## Determination of the strain along [010] under uniaxial stress at which Ge2SiN4 (Pm) attains a target band gap

Calculations with PBE+D3(BJ) in CP2K 2026.2 were used to establish the strain along [010] under uniaxial stress at which Ge2SiN4 (Pm) attained a band gap of 3.08 eV, with a tolerance of 0.01 eV. Structural relaxation had been carried out beforehand with LDA, and those structures were used without change. The grid of settings comprised -1, 0, +1 and +2 % only.

The first run, at 0 %, gave 3.18 eV.

As the first result lay above the target and its dependence on the setting was not yet known, the next run was made at +1 %. This gave 3.08 eV. This agreed with the target of 3.08 eV within the tolerance, and no more runs were needed after two runs.